Using r2SCAN in the unnamed plane-wave code, we look for the biaxial strain in the plane normal to [111] at which the shortest interatomic distance of Rh (fcc) equals 2.62 Å to within 0.01 Å. Keep in mind that calculations are available only at -2.5, -1.67, -1.25 and 0 %, so the answer has to be one of these settings.

At 0 %, the first calculation yields 2.69 Å. So far the result is too high. Recall that stretching a crystal usually moves its atoms apart. Following that, we try -1.67 % next and obtain 2.64 Å. Drawing a straight line through the last two results, we expect the target at about -2.34 %. The nearest setting we can use is -2.5 %, and it gives 2.62 Å. That is close enough to the target of 2.62 Å, and the search ends after three runs.